Here the goal is a work function of 3.36 eV, to within 0.06 eV, among 14 films that contain tin. I did the calculations one by one with PBEsol in VASP.

For each candidate, the mean nearest-neighbour distance is known from earlier calculations and is shown below.

```
candidate,crystal structure,film,mean nearest-neighbour distance (Å)
MnAl2FeSn2(001),P-4m2,12.0 Å,2.547
SnP(110),I4mm,13.5 Å,2.617
Ru2SnSeS2(010),Pc,18.1 Å,2.345
Zr2SnC(11-20),P6_3/mmc,5.0 Å,2.382
VRh2Sn(100),I4/mmm,4.0 Å,2.580
RuSn2(101),I4/mcm,10.6 Å,2.702
ZrSnO4(001),I4_1/amd,5.2 Å,2.026
Sr5Al12Sn8(100),–,"11 Å, Sn at the surface",2.840
NiSnTe2(001),–,"13 Å, Ni at the surface",2.650
NaSn2(100),Fmmm,11.6 Å,3.099
VCo2Sn(110),Heusler,4.2 Å,2.339
CuSnO2(100),I4mm,5.8 Å,1.981
Cu3AuSn4(10-10),P-3m1,7.2 Å,2.567
LaCu2Sn2(100),P4/nmm,4.5 Å,2.678
```

I chose the next candidate using a trend from earlier results: for films that contain tin, a larger mean nearest-neighbour distance mostly means a smaller work function. First I calculated Cu3AuSn4(10-10) and got 4.28 eV. With the value too high, the next candidate is Sr5Al12Sn8(100), with a larger mean nearest-neighbour distance (2.840 Å). It yields 3.87 eV. This is too high, so a crystal with a larger mean nearest-neighbour distance is next: NaSn2(100), with 3.099 Å. It gives 3.37 eV. This crystal is the one I was searching for.